### Which of the crystals of space group C2/m has the wanted effective electron mass

Using PBE in Quantum ESPRESSO, we calculate the effective electron mass of candidates from a set of 12 crystals of space group C2/m, one at a time, until one lies within 0.02 mₑ of 0.47 mₑ. The geometries come from an earlier relaxation with PBEsol. Earlier calculations give the minimum direct gap for each of the candidates, as listed below.

```
candidate   minimum direct gap (eV)
Y5InN6                          1.1
GeSn3O8                         1.0
In2Si2O7                        3.0
Li5SbO5                         3.5
Sc2AlN3                         1.3
In2Ge2O7                        2.1
Li4BrCl3                        5.7
Hf2In2O7                        2.7
Zr3Hf2O10                       3.7
HfTiO4                          3.1
AlIn2Cu3O6                      1.3
Sr2HfSnO6                       4.3
```

Within crystals of space group C2/m, earlier results link the two properties. Crystals with a larger minimum direct gap mostly have a larger effective electron mass, and we pick the next candidate with this in mind.

The search begins with GeSn3O8. Its effective electron mass is 0.19 mₑ.

That is too low, so we move to a crystal with a larger minimum direct gap: Hf2In2O7, at 2.7 eV. It gives 0.47 mₑ.

That matches the target within the tolerance, and the search ends with this crystal.